For TiNiO3 (R3c), the question is what biaxial strain in the (0001) plane gives a mean nearest-neighbour distance of 1.9586 Å, within 0.0020 Å. Runs at different settings were calculated in LAMMPS with rigid-ion Morse. It should be kept in mind that runs are possible only at -2, -1, 0, +1 and +2 %.

The value at 0 %, the first setting tried, is 1.9391 Å. At this stage the value is too low. Since stretching a crystal usually moves its atoms apart, the search moved to +1 %, and the calculation there gave 1.9480 Å. The last two results suggest, using a straight line, that the target lies at about +2.2 %. The run at +2 %, the nearest available setting, gives 1.9573 Å. Since this lies within the tolerance, no further runs are needed.